Which of the crystals that contain arsenic has the wanted density of states near the Fermi level?

Using vdW-DF-cx in VASP, I calculate the density of states near the Fermi level of one candidate at a time until one of 8 crystals that contain arsenic reaches 0.29 states/eV per atom, within 0.01 states/eV per atom. The crystal structures used here had already been relaxed with PBEsol. I do not need to calculate the mean atomic mass. It is known for all candidates and listed here.

```
candidate  structure  mean atomic mass (u)
BaPd2As2      I4/mmm                   100
Al3AsN2         P3m1                    31
Ta2NbAs2P         Pm                   106
Ag5AsBr2        R-3m                    97
Mg4CuAs3       P-6m2                    48
Cd4CuAs3       P-6m2                    92
Zn4CuAs3       P-6m2                    69
CaCo2As2      I4/mmm                    62
```

Earlier results for crystals that contain arsenic show that those with a higher mean atomic mass mostly have a higher density of states near the Fermi level. I use this to guide my choice.

I begin the search with Al3AsN2 and obtain a density of states near the Fermi level of 0.19 states/eV per atom.

The result lies below the target. Next I take Mg4CuAs3, with a higher mean atomic mass of 48 u, and obtain 0.16 states/eV per atom.

Contrary to the rule of thumb, Mg4CuAs3 takes the value further from the target. Evidently the mean atomic mass does not decide everything, and I continue. To bring the value up, I go to a crystal with a higher mean atomic mass: Zn4CuAs3 (69 u). It gives 0.29 states/eV per atom.

This is the crystal I was looking for, so the search ends here.